Here we search for the share of Se replaced by S that gives BeSe (zinc blende) a bulk modulus of 79.6 GPa, within 0.8 GPa, using PET-OMAD-S in UPET. The choice is limited to 0, 25, 50, 75 and 100 %, the only settings at which runs can be made.

A first run at 100 % gives 92.5 GPa. The first result, taken at an end of the range, was too high. That leaves settings on one side only, so we go on with 50 %, which yields 83.6 GPa.

A linear estimate from the last two runs points to about 28 %, so we run at 25 %, the closest setting, and get 79.4 GPa. That is close enough to the target of 79.6 GPa, and we are done after three runs.